# In-plane stress of Ni4SiGe3 (Pm) as a function of biaxial strain in the (001) plane

We search for the biaxial strain in the (001) plane that brings the in-plane stress of Ni4SiGe3 (Pm) to 4.19 GPa. The tolerance is 0.50 GPa. All runs use PBEsol in VASP. The runs are limited to -2, -1, +1 and +2 %.

First run: at -2 %, the value is -5.36 GPa.
The value so far is too low. We know that more stretching needs more tensile stress. This points to +1 % as the next setting. It gives 2.38 GPa.
A linear estimate from the last two runs points to about +1.7 %. We run at +2 %, the closest setting available. The result is 4.49 GPa.
This is within the tolerance of the target, 4.19 GPa. The search ends here, after three runs.

Here are the runs described above, listed in the order made.

```
strain (%)  in-plane stress (GPa)
-2                          -5.36
1                            2.38
2                            4.49
```